# Finding a target electron affinity among sheets that contain tellurium

This entry follows a search among 10 sheets that contain tellurium for an electron affinity of 4.435 eV, to within 0.030 eV. Each candidate was calculated in turn with PBE+D3 in GPAW 26.7.0. Structures were relaxed with PBE+D3(BJ) first, and the properties were then calculated on those fixed structures with a different method. Previous calculations already provide the band gap for all candidates. They are collected in the table.

```json
[
  {"candidate": "BiSbTeSe2", "form": "single layer", "band gap (eV)": 1.0},
  {"candidate": "Li2TeO3", "form": "2 layers", "band gap (eV)": 3.3},
  {"candidate": "Bi2Sb2Te5Se", "form": "single layer", "band gap (eV)": 0.8},
  {"candidate": "Sb2Te3", "form": "3 layers", "band gap (eV)": 0.3},
  {"candidate": "In2Te5", "form": "2 layers", "band gap (eV)": 0.9},
  {"candidate": "InTe", "form": "2 layers", "band gap (eV)": 1.0},
  {"candidate": "Bi3SbTe6", "form": "2 layers", "band gap (eV)": 0.6},
  {"candidate": "BiSbTe3", "form": "2 layers", "band gap (eV)": 0.5},
  {"candidate": "As2Te3", "form": "single layer", "band gap (eV)": 0.7},
  {"candidate": "Sb4Te3Se3", "form": "single layer", "band gap (eV)": 0.4}
]
```

For sheets that contain tellurium, previous calculations suggest a simple rule: where the band gap is larger, the electron affinity is mostly smaller. The next candidate is picked accordingly. A first calculation for In2Te5 yields an electron affinity of 4.059 eV. That is too low, so a crystal with a smaller band gap comes next: Sb4Te3Se3, with a band gap of 0.4 eV. It gives 4.410 eV. That settles it. This crystal is the one looked for, after two runs in total.